Which of 16 crystals that contain iodine has a Grüneisen parameter of 1.869, within 0.050? To answer this, candidates are calculated one after another using PBEsol in VASP. Earlier calculations give the following values of formation energy for the candidates.

| candidate | structure | formation energy (eV/atom) |
|---|---|---|
| RbIO3 | R3m | -1.12 |
| CsRbI2 | P4/mmm | -1.66 |
| Rb4ICl3 | Pm-3m | -1.85 |
| CsRb2I3 | P-3m1 | -1.64 |
| Sr2IN | R-3m | -1.26 |
| LiI | wurtzite | -1.37 |
| Rb4I3Br | Pm-3m | -1.68 |
| Rb2IBr | P4/mmm | -1.73 |
| CuAgI2 | P-4m2 | -0.31 |
| Cu4I3Cl | P-43m | -0.30 |
| CuI | wurtzite | -0.29 |
| LiI | rock salt | -1.38 |
| K4ICl3 | Pm-3m | -1.85 |
| Ca2PI | R-3m | -1.51 |
| BaIF | P4/nmm | -3.00 |
| Cu2HgI4 | P-42m | -0.38 |

For crystals that contain iodine, previous results indicate that the Grüneisen parameter is mostly smaller where the formation energy is higher, and the search makes use of this.

Starting with Cu2HgI4 gives a Grüneisen parameter of 0.756. The value falls short of the target, so the next candidate should have a lower formation energy. Rb4ICl3, at -1.85 eV/atom, gives 1.891. This is the crystal that was sought, and the search ends here.